Searching crystals with the cubic perovskite structure for one with the wanted maximum zone-centre phonon frequency without LO shift

I went looking among 10 crystals with the cubic perovskite structure for one with a maximum zone-centre phonon frequency without LO shift of 645.86 cm⁻¹ (tolerance 9.00 cm⁻¹), running the chgnet package with CHGNet 0.3.0 on one candidate after another. For each candidate, the volume per atom is known from calculations done before:

| candidate | volume per atom (Å³) |
|---|---|
| SnPbO3 | 14.1 |
| HfPbO3 | 14.3 |
| PbZrO3 | 14.9 |
| SrSnO3 | 13.9 |
| SrTiO3 | 12.3 |
| SrHfO3 | 14.2 |
| CsPbI3 | 52.7 |
| CaHfO3 | 13.8 |
| LaAlO3 | 11.1 |
| MgHfO3 | 13.5 |

Earlier results for crystals with the cubic perovskite structure show that those with a larger volume per atom mostly have a lower maximum zone-centre phonon frequency without LO shift, so I used that to guide my choice.

The first crystal I calculated was SnPbO3, which gave 544.29 cm⁻¹.

As the last result was too low, the search moved to a smaller volume per atom and took LaAlO3 (11.1 Å³), giving 643.72 cm⁻¹.

So this is the crystal I was looking for, and I stopped after two runs.